Among 11 films that contain gallium, we look for one whose ionisation energy equals 6.029 eV within 0.060 eV. SIESTA 5.4.2 calculates the ionisation energy at the PBE+D3(BJ) level for one candidate at a time. The structures are relaxed with PBEsol first and then used as they are.

The table below lists the band gap of each candidate from earlier calculations.

```
candidate            crystal structure                    film  band gap (eV)
AlGa2As3(100)                     Imm2                  10.1 Å          0.818
GaInSb2(11-20)                    P3m1                   4.4 Å          1.359
Al4Ga2Sb3P3(11-20)                   –   9 Å, P at the surface          0.674
Al2Ga3Sb2As3(11-20)                R3m                   8.3 Å          0.867
Al2GaAs3(100)                    I-4m2                   4.0 Å          1.841
Ga2AsP(11-20)                     P3m1                   3.9 Å          1.926
GaInO3(10-10)                 P6_3/mmc                   8.6 Å          1.181
ZnGa2S4(101)                     I-42m                  18.6 Å          2.048
Ga2InP3(11-20)                    P3m1                   3.9 Å          1.881
Al2GaSb3(11-20)                      –  9 Å, Sb at the surface          0.698
GaAlN2(110)                     P4/mmm                  16.6 Å          0.854
```

Among films that contain gallium, those with a larger band gap mostly have a higher ionisation energy, according to earlier results. We use this to choose the next candidate.

The first calculation, for AlGa2As3(100), returns an ionisation energy of 4.990 eV.

The result falls short of the target. We move to a larger band gap and take Al2GaAs3(100) (1.841 eV), which yields 5.355 eV.

Below target. Next comes ZnGa2S4(101), with a larger band gap (2.048 eV), and the result is 6.066 eV.

The result lies within the tolerance, so this is the crystal we look for, found after three runs.